## Finding the biaxial strain in the (001) plane that gives B6PN5 (Cm) a target density

The target is a density of 3.264 g/cm³ for B6PN5 (Cm), with a tolerance of 0.010 g/cm³. We vary the biaxial strain in the (001) plane and compute each setting with PBE in VASP. Runs are possible only at -2.4, -1.2, 0, +1.2 and +2.4 %, and the search therefore stays within this set.

The first run, at 0 %, gives 3.334 g/cm³. The current value is too high. Since stretching a crystal usually lowers its density, the search moves to +1.2 %, which gives 3.271 g/cm³. This lies within the tolerance, and the search ends after two runs.